Finding the share of Sb replaced by P that gives Al3Ga2Sb3As2 (Cm) the wanted volume per atom

To find out at which share of Sb replaced by P the volume per atom of Al3Ga2Sb3As2 (Cm) equals 26.4 Å³ within 0.2 Å³, a series of PET-OMAD-S runs was made in UPET. Runs exist for 0, 33.3, 66.7 and 100 % and for no other settings.

We start at 66.7 %, which gives 22.8 Å³. Too low so far. To see which way the value moves, we add a run at 33.3 %, which gives 24.5 Å³. Still short of the target, though moving the right way. Going on to 0 % gives 26.3 Å³. It is within the tolerance, so the search is done after three runs.